Which of 9 crystals that contain hafnium has a transverse speed of sound of 2.39 km/s, within 0.07 km/s? The transverse speed of sound is calculated for one candidate at a time, with PET-OMAD-S in UPET.

Table of mean nearest-neighbour distances, one per candidate, from earlier calculations:

| candidate | mean nearest-neighbour distance (Å) |
|---|---|
| HfNi (Cmcm) | 2.61 |
| Hf3Nb2Al3 (P6_3/mcm) | 2.76 |
| HfAg (P4/nmm) | 2.85 |
| ZrHf3N4 (C2/c) | 2.24 |
| Zr3HfSi8 (Cm) | 2.56 |
| ZrHfTi2Si4 (Pmmm) | 2.68 |
| HfVN2 (R-3m) | 2.14 |
| Hf2TaNbSi4 (Pmmm) | 2.61 |
| HfTeS (F-43m) | 2.64 |

Known trend for crystals that contain hafnium: as mean nearest-neighbour distance rises, transverse speed of sound mostly falls. The choice of candidates follows this. The search starts with HfVN2, which gives 3.61 km/s. The result is above the target. Zr3HfSi8 has a larger mean nearest-neighbour distance (2.56 Å) and is tried next. It gives 4.01 km/s. The result for Zr3HfSi8 moved away from the target, against the rule of thumb. The mean nearest-neighbour distance is not all that counts. The search goes on. We are above the target. We therefore move to a larger mean nearest-neighbour distance. The candidate HfAg has 2.85 Å and gives 2.08 km/s. The two latest results on a straight line point to a mean nearest-neighbour distance near 2.80 Å. Of the remaining crystals, Hf3Nb2Al3 is closest, with 2.76 Å. It gives 2.38 km/s. This crystal fits. The search is complete after four runs.